Searching films that contain silicon for a target ionisation energy

Which of 13 films that contain silicon has an ionisation energy of 6.411 eV, within 0.090 eV? We calculate the ionisation energy one candidate at a time with HSE06@PBE in GPAW 26.7.0. We took structures that had already been relaxed with r2SCAN. Earlier calculations give the band gap of each candidate, listed below.

```json
[
  {"candidate": "BeSiAs2(110)", "crystal structure": "I-42d", "film": "15.1 Å", "band gap (eV)": 1.04},
  {"candidate": "Si3Sn(010)", "crystal structure": "Fmm2", "film": "14.5 Å, H-capped", "band gap (eV)": 1.00},
  {"candidate": "Si3Ge(110)", "crystal structure": "Cmcm", "film": "12.7 Å, H-capped", "band gap (eV)": 1.50},
  {"candidate": "Si3Ge2Sn(11-20)", "crystal structure": "P3m1", "film": "8.1 Å, H-capped", "band gap (eV)": 1.80},
  {"candidate": "MgSiN2(010)", "crystal structure": "Pna2_1", "film": "9.7 Å", "band gap (eV)": 4.25},
  {"candidate": "HfSiC2(11-20)", "crystal structure": "P3m1", "film": "8.4 Å", "band gap (eV)": 1.98},
  {"candidate": "SiGeO4(001)", "crystal structure": "P2/c", "film": "9.3 Å", "band gap (eV)": 5.35},
  {"candidate": "SiGe2(001)", "crystal structure": "C2/c", "film": "6.5 Å, H-capped", "band gap (eV)": 1.82},
  {"candidate": "SiGe3(010)", "crystal structure": "Imm2", "film": "19.6 Å, H-capped", "band gap (eV)": 0.88},
  {"candidate": "Ca2Si(111)", "crystal structure": "antifluorite", "film": "8.3 Å", "band gap (eV)": 1.37},
  {"candidate": "GeSiC2(100)", "crystal structure": "P-4m2", "film": "11.0 Å, H-capped", "band gap (eV)": 2.78},
  {"candidate": "SiGe4(100)", "crystal structure": "C2/m", "film": "17.2 Å, H-capped", "band gap (eV)": 1.29},
  {"candidate": "ZnSiAsP(010)", "crystal structure": "Cc", "film": "11.6 Å", "band gap (eV)": 1.44}
]
```

We let earlier results for films that contain silicon guide the choice. In those, the ones with a larger band gap mostly have a higher ionisation energy.

1. The search begins with GeSiC2(100), which gives 5.244 eV.
2. With the result below the target, the next choice is MgSiN2(010), which has a larger band gap of 4.25 eV. Its result is 6.385 eV.

That lies close enough to 6.411 eV, so this is the crystal the search was meant to find.